To find the pressure at which the density of CoCuAu (P3m1) comes to 12.81 g/cm³ (within 0.04 g/cm³), I did a series of PBE calculations with VASP 6.6.1. For the setting itself, the options are limited to 0, 2.5, 5, 7.5 and 10 GPa.

First I tried 0 GPa and got 12.60 g/cm³.
With the current value too low, and given that pressure raises the density, the sensible next step was 2.5 GPa. It produced 12.80 g/cm³.
With that, the target of 12.81 g/cm³ is met within the tolerance, and the search is done.